Finding the pressure at which BiClO (P4/nmm) reaches a wanted change in volume per atom

Here I determine the pressure at which BiClO (P4/nmm) reaches a change in volume per atom of -4.7 %, within 0.3 %, by calculation with PBE+D3(BJ) in SIESTA 5.4.2. The settings available to me are 2, 4, 6 and 8 GPa, and nothing in between.

I start at 2 GPa, which gives -2.7 %. Starting from the extreme setting gave a value that is too high, so I move inward to 6 GPa. The result is -6.7 %. A linear estimate from the last two runs puts the target at about 4.0 GPa. I use the nearest setting, 4 GPa, and obtain -4.8 %. With this I have met the target of -4.7 % after three runs.